Among 9 crystals that contain zirconium, one is sought whose band gap is 1.477 eV within 0.200 eV. Calculations with HSE06 in VASP are run on one candidate after another. From earlier calculations, we already know the volume per atom of every candidate. The table lists them.

```
candidate	structure	volume per atom (Å³)
ZrZnO3	I4/mcm	12.4
ZrTiO4	Pmma	12.8
Zr2TiSnO8	C222	13.4
ZrHfSiGeO8	I-4m2	11.2
ZrPdSn	half-Heusler	21.2
Sr2ZrHfO6	I4/m	13.7
ZrSeO	P4/nmm	14.8
Zr2Hf2SeS7	Cm	23.7
Zr2HfSiC4	P3m1	14.7
```

We can use a trend seen before in crystals that contain zirconium: a larger volume per atom mostly comes with a smaller band gap. It points to the next candidate.

1. We start with Sr2ZrHfO6 and get 5.417 eV.
2. Since the result is too high, we turn to Zr2Hf2SeS7, which has a larger volume per atom (23.7 Å³). It gives 1.134 eV.
3. The result is too low. We move to ZrPdSn, whose volume per atom is smaller at 21.2 Å³, and get 0.686 eV.
4. With ZrPdSn the result moved further from the target, so the volume per atom is only a rough guide. We continue. Since the result is too low, we turn to ZrSeO, which has a smaller volume per atom (14.8 Å³). It gives 1.320 eV.

That matches 1.477 eV within the tolerance, so this is our crystal.